# Crystals that contain platinum: selection of a crystal with a given mean nearest-neighbour distance

A crystal with a mean nearest-neighbour distance of 2.7860 Å, within a tolerance of 0.0100 Å, is sought among 13 crystals that contain platinum. Calculations are performed one crystal at a time, with MACE-MPA-0 in MACE. The mean atomic mass of each candidate is already known and is listed below.

| candidate | structure | mean atomic mass (u) |
|---|---|---|
| SrPt5 | P6/mmm | 177.2 |
| Fe3Ni8Pt | Pmmm | 69.3 |
| Pt3IrSi2Ge2 | Pm | 122.4 |
| Y2Fe2Ni6CuPt | P-6m2 | 75.0 |
| Al3NiCuPt | P3m1 | 66.4 |
| FeCoNi2Pd2Pt2 | Pmmm | 104.4 |
| TiNiPt2Si4 | Pm | 76.1 |
| ZrPtGe2 | Pmn2_1 | 107.9 |
| Co3Pt | Cmmm | 93.0 |
| Co8Pt | I4/mmm | 74.1 |
| PdPtRu3Si5 | P4mm | 74.5 |
| FeCo2Ni2Pt3 | P4mm | 109.5 |
| PtIr | R-3m | 193.7 |

In earlier results for crystals that contain platinum, the mean atomic mass and the mean nearest-neighbour distance mostly rise together: a higher mean atomic mass goes with a larger mean nearest-neighbour distance. This trend is used in selecting the next candidate.

The search begins with FeCoNi2Pd2Pt2, giving 2.6543 Å.

Being below the target, the result points to a higher mean atomic mass. For SrPt5 (mean atomic mass 177.2 u), the calculation gave 2.7841 Å.

The value falls within the tolerance, so the search was stopped at this crystal.